**Locating a wanted ionisation energy among films that contain gallium**

Here the question is which of 10 films that contain gallium reaches an ionisation energy of 5.171 eV, within 0.050 eV. We answer it by calculating one candidate after another with PBEsol in VASP.

The following table reports the band gap of each candidate as known from earlier calculations.

```
candidate	crystal structure	film	band gap (eV)
Al2Ga2InP5(11-20)	R3m	3.9 Å	1.930
LaGaO3(11-20)	R-3c	5.5 Å	2.958
AlGaS3(100)	C2/m	22.7 Å	0.782
Al2GaP3(11-20)	P3m1	7.7 Å	1.238
Ga5As2P3(110)	–	10 Å, As at the surface	0.715
Ga2SbAs(11-20)	–	8 Å, As at the surface	0.733
GaInN2(100)	Pmn2_1	10.0 Å	0.832
Al2GaSb3(100)	Imm2	8.7 Å	0.609
AlGa4Sb5(11-20)	R3m	4.3 Å	1.018
Ga5As4P(100)	Imm2	4.0 Å	1.578
```

Earlier results for films that contain gallium show that those with a larger band gap mostly have a higher ionisation energy, and this guides the choice of the next candidate.

First in line is LaGaO3(11-20), with a calculated ionisation energy of 5.969 eV. Since the value is too high, the search moves to Al2Ga2InP5(11-20), whose band gap is smaller at 1.930 eV. Its result is 5.744 eV. That is too high, so the next candidate has a smaller band gap: AlGa4Sb5(11-20), at 1.018 eV. It gives 4.894 eV. A straight line through the last two results puts the target at a band gap of about 1.315 eV. Of the candidates left, Al2GaP3(11-20) comes nearest with 1.238 eV, and it gives 5.641 eV. This search ends without success. Judging by the guiding rule and the results to date, the wanted crystal should show a band gap from 1.018 eV to 1.238 eV. The candidates not yet tried all lie outside that interval. The closest value comes from AlGa4Sb5(11-20): 4.894 eV.